# Target electron affinity in films with (001) faces: candidate search

Target: an electron affinity of 1.048 eV, within 0.200 eV, among 8 films with (001) faces. Candidates are calculated one at a time with PBE in VASP. All crystal structures come from a prior relaxation with LDA. Previously calculated band gaps of the candidates are as follows.

```
candidate     crystal structure                   film  band gap (eV)
TiO2(001)                     –  9 Å, O at the surface          2.531
AlGaO3(001)                C2/m                 11.0 Å          1.653
NaF(001)              rock salt                  6.8 Å          5.756
TaNO(001)                P2_1/c                  5.1 Å          1.970
Ti3S2O4(001)                  –  9 Å, S at the surface          0.541
Sc2AlN3(001)               Cmcm                  8.7 Å          0.645
LiF(001)              rock salt                  9.8 Å          6.892
SiO2(001)              P4_12_12                  5.2 Å          3.435
```

Earlier results for films with (001) faces show that those with a larger band gap mostly have a smaller electron affinity. This guides the choice of candidates. The first candidate is Ti3S2O4(001), with an electron affinity of 5.462 eV. A candidate with a larger band gap should bring the value down. The next one is NaF(001), whose band gap is 5.756 eV, and it gives 1.014 eV. With a target of 1.048 eV, this crystal meets the criterion, and no further crystals are needed.